## Finding the pressure at which TiGeO4 (P-4m2) reaches a target volume per atom

At which pressure does the volume per atom of TiGeO4 (P-4m2) reach 10.062 Å³, within 0.030 Å³? Calculations with PBE in GPAW answer this. Runs can only be done at 0, 2, 4 and 8 GPa. Nothing in between is available.

At 0 GPa, the first calculation yields 10.242 Å³. So far the result is too high. It is known that pressure lowers the volume per atom. This points to 2 GPa as the next setting, and it gives 10.051 Å³. The search ends at 2 GPa, where the value of 10.051 Å³ meets the target of 10.062 Å³.